Finding the biaxial strain in the (001) plane that gives Ti3VB4 (Pm) a chosen mean nearest-neighbour distance

At which biaxial strain in the (001) plane does the mean nearest-neighbour distance of Ti3VB4 (Pm) reach 2.103 Å, within 0.002 Å? This section answers the question with vdW-DF2 calculations in SIESTA. Keep in mind that the settings are fixed in advance. Only 0, +1, +2 and +3 % can be used.

We start at 0 %. This gives 2.088 Å. To correct a value that is too low, we use the fact that stretching a crystal usually moves its atoms apart. This leads to +2 %, and the run gives 2.109 Å.

If we draw a straight line through the last two results, it meets the target at roughly +1.4 %. We use the closest setting, +1 %, and obtain 2.099 Å. Since +1 % and +2 % are neighbours and their results bracket 2.103 Å without either being close enough, no setting satisfies the tolerance. We report +1 % as the closest, with 2.099 Å, and note that linear interpolation gives about +1.4 % for the target.